## Adjustment of pressure to reach a target mean nearest-neighbour distance in NaMnPO4 (Pnma)

Calculations with r2SCAN+rVV10 in the unnamed code are used to find the pressure at which the mean nearest-neighbour distance of NaMnPO4 (Pnma) comes to 1.705 Å, to within 0.002 Å. Calculations are available only at 0, 3, 6, 9 and 12 GPa.

The first run, at 0 GPa, gives 1.732 Å. Pressure usually brings the atoms closer together, as is known. As the value so far is too high, the search continues with 6 GPa, which produces 1.713 Å. A linear estimate from the last two runs places the target at about 8.5 GPa. The run is made at 9 GPa, the nearest available setting, and gives 1.705 Å. The value is thus close enough to the target of 1.705 Å, and the search concludes.